To find which of 12 point defects in crystals that contain gallium has a change in volume per atom of -0.8 % within 0.1 %, calculations with GFN1-xTB in tblite 0.8.0 were carried out candidate by candidate.

The distance to the site's neighbours of each candidate, as known from earlier calculations, is listed in the following table.

```
candidate    crystal structure                                             defect  mean distance to neighbours (Å)
Al2Ga2AsP3                Amm2                                           12.5% Cd                             2.67
Al2GaP3                     Cm                         Zn-doped, cell of 24 atoms                             2.53
Ga5SbAs4                   R3m                         Si-doped, cell of 30 atoms                             2.40
GaIn6P7                    R3m                                           5.56% Ge                             2.35
Al3Ga4As7                  R3m                         Hg-doped, cell of 42 atoms                             2.68
AlGa2In3As6               P3m1                         Te-doped, cell of 36 atoms                             2.64
Al2GaAs3                  P3m1                         Hg-doped, cell of 24 atoms                             2.66
GaIn5P6                   P3m1                                           6.67% Sn                             2.52
Al3Ga2SbAs4                R3m                         Zn-doped, cell of 40 atoms                             2.55
AlGa5As4P2                Pmm2                         Si-doped, cell of 24 atoms                             2.32
Al2GaAs2P                I-4m2                                             25% Se                             2.57
AlGa3As2P2                  Pm  8.33% Si, +1.6% biaxial strain in the (001) plane                             2.32
```

Among point defects in crystals that contain gallium, a larger distance to the site's neighbours has been found in earlier results to go mostly with a larger change in volume per atom, and the choice of candidates was guided accordingly.

The first candidate is Hg-doped Al3Ga4As7, whose change in volume per atom was calculated as 0.9 %. Too high a result led to the choice of a crystal with a smaller distance to the site's neighbours, namely Zn-doped Al2GaP3 (2.53 Å), which yielded 1.0 %. The result for Zn-doped Al2GaP3 moved away from the target, contrary to the rule of thumb, so the distance to the site's neighbours does not alone determine the outcome. The search was continued. A crystal with a smaller distance to the site's neighbours was needed after this high value, and Si-doped Ga5SbAs4, at 2.40 Å, was calculated, giving -0.1 %. The target having been exceeded, GaIn6P7 with 5.56% Ge was chosen for its smaller distance to the site's neighbours of 2.35 Å. Its calculation gave -0.8 %. This crystal is thus the one that was looked for, and no further candidates were calculated.